Search over biaxial strain in the (0001) plane for AlGa2In3As3P3 (P31m), target mean nearest-neighbour distance 2.4708 Å within 0.0010 Å, using PET-OMAD-S in UPET. The settings are limited to -1, -0.5, 0, +0.5 and +1 %.

Run 1, at 0 %, gives 2.4728 Å.

The result so far is too high, and stretching a crystal usually moves its atoms apart. −0.5 % is therefore next and gives 2.4680 Å. Between −0.5 % and 0 % the result crosses the target of 2.4708 Å, but both miss the tolerance, and there is no setting between them. Best result: 2.4728 Å, for 0 %. A straight line between the two reaches the target near −0.21 %.